## Finding the pressure that gives LiZnAs (half-Heusler) the mean nearest-neighbour distance we want

Which pressure gives LiZnAs (half-Heusler) a mean nearest-neighbour distance of 2.495 Å, to within 0.003 Å? We find out by calculating with PBEsol+D3(BJ) in SIESTA. Here the calculations cover 0, 1.5, 3, 4.5 and 6 GPa and no other settings.

Running first at 4.5 GPa, we get 2.467 Å. Right now we are too low. Here the physics helps: pressure usually brings the atoms closer together. That points us to 3 GPa, which gives 2.482 Å. If we draw a straight line through the last two points, it reaches the target near 1.7 GPa. We run the closest available setting, 1.5 GPa, and get 2.497 Å. We now hit 2.495 Å within the tolerance, which finishes the search after three runs.